We search for the pressure that brings the Fermi velocity of Al (fcc) to 15.469 ×10⁵ m/s, within 0.010 ×10⁵ m/s, using r2SCAN calculations in GPAW. Calculations are available only at 0, 2.5, 5 and 10 GPa.

At 0 GPa, the first run yields 15.439 ×10⁵ m/s. With the value of the first run too low at the extreme setting, the search can proceed in one direction only. It continues with 5 GPa, giving 15.563 ×10⁵ m/s.

The target lies between the results at 0 GPa and 5 GPa, so 2.5 GPa is tried next. It gives 15.473 ×10⁵ m/s. With the target of 15.469 ×10⁵ m/s met within tolerance, no further run is needed. The search took three runs.